At which biaxial strain in the (001) plane does the minimum direct gap of GaAlP2 (P-4m2) come to 2.307 eV, within 0.004 eV? This is determined with HSE06@PBE in GPAW. All crystal structures were relaxed beforehand with PBEsol. Computations were restricted to -3, -2, -1 and 0 %.

The calculation at 0 % comes first and gives 2.208 eV. The value from the first run, made at an extreme setting, is below the target. The search therefore moves to the settings on one side, starting with −2 %, which gives 2.293 eV. The last step went the right way but not far enough, so the next run is at −3 %, further on. It gives 2.314 eV. Neither −3 % nor −2 %, which are neighbours among the available settings, gives a result within tolerance, although the target 2.307 eV lies between their results. Of the two, −3 % is closer, with 2.314 eV. A linear estimate places the target at about −2.7 %.